### Dependence of the strain normal to the plane of SiGe (R-3m) on the biaxial strain in the (0001) plane

The question here is which biaxial strain in the (0001) plane gives SiGe (R-3m) a strain normal to the plane of 0.74 %, within 0.08 %. It is answered by a series of PBE calculations in GPAW. Calculations are available only at the settings -2, -1, +1 and +2 %.

A first calculation at -1 % gives a value of 0.38 %. At this stage the value was too low. It is known that a crystal that is stretched in a plane usually gets thinner across it. The search therefore turned to -2 %, and the result was 0.79 %.

The result falls within the tolerance, which ends the search after two runs. Between the runs, an interpolated estimate gives about -1.88 % as the setting for exactly 0.74 %.